Searching crystals that contain rubidium for a crystal with a given transverse speed of sound

This report follows a search among 14 crystals that contain rubidium. The target is a transverse speed of sound of 1.816 km/s within 0.080 km/s, and we calculate each candidate with PET-OMat-S in UPET 0.3.1.

Earlier calculations provide the volume per atom of each candidate, listed below.

\begin{tabular}{lrr}
\hline
candidate & structure & volume per atom (Å³) \\
\hline
RbBiP2Se6 & P2\_1 & 30.7 \\
RbBiO3 & cubic perovskite & 16.3 \\
CsRbAl2Cl6 & F-43m & 29.3 \\
CsRbSnCl6 & F-43m & 33.2 \\
CsRbInAgCl6 & F-43m & 29.9 \\
Rb2Li2SeS & P2\_1/m & 25.7 \\
Rb2TaCl6 & Fm-3m & 30.4 \\
Rb2PtCl6 & Fm-3m & 29.8 \\
CsRbICl & P4mm & 50.7 \\
RbAlO2 & Fd-3m & 16.7 \\
Cs3RbAu7Sn2 & R3m & 32.7 \\
RbFeTe2 & C2/c & 35.7 \\
RbF & rock salt & 23.6 \\
RbLiSe & P4/nmm & 27.2 \\
\hline
\end{tabular}

The choice follows a trend from earlier results for crystals that contain rubidium: where the volume per atom is larger, the transverse speed of sound is mostly lower.

1. Our first calculation, for Cs3RbAu7Sn2, yields a transverse speed of sound of 1.162 km/s.
2. The result is too low, so we move to a crystal with a smaller volume per atom: Rb2Li2SeS, with 25.7 Å³. It gives 2.136 km/s.
3. By linear estimate from the last two results, the target lies near a volume per atom of 28.0 Å³. The closest remaining candidate, RbLiSe at 27.2 Å³, gives 1.959 km/s.
4. To bring the value down, we take CsRbAl2Cl6, a crystal with a larger volume per atom of 29.3 Å³. The result is 1.773 km/s.

This is the crystal in question, and the search ends after four runs.